The volume per atom of Zr2NbO6 (P-3m1) is to be brought to 10.906 Å³, within 0.010 Å³. The required biaxial strain in the (11-20) plane is found by runs with PBE, done in VASP 6.6.1. Only the settings -1, -0.5, 0, +0.5 and +1 % are available for runs.

A first run at 0 % gives 10.926 Å³. The present value is too high. The side to search is set by a known relation: stretching a crystal usually gives it more volume. Accordingly −1 % is used. It yields 10.817 Å³. The target lies between the results at −1 % and 0 %. So −0.5 % is tried next, between them. It gives 10.873 Å³. The target of 10.906 Å³ is bracketed by −0.5 % and 0 %. These settings are neighbours, so nothing lies between them. Neither result is within the tolerance. 0 % gives the closest value, 10.926 Å³. The estimate from a straight line between the two is about −0.19 %.